Tuning the electron affinity of SiGeN2O (P2_1) by thickness of a film with (001) faces

We looked for the thickness of a film with (001) faces at which SiGeN2O (P2_1) has an electron affinity of 3.74 eV, to within 0.01 eV, using PBEsol in VASP 6.6.1. Runs were only possible at 4.8, 9.6, 14.4 and 19.2 Å.

A first run was made at 14.4 Å and gave 3.78 eV. The value was above the target. Since the direction was not yet known, we tried 19.2 Å next and got 3.75 eV. The value was within the tolerance, so we stopped after two runs.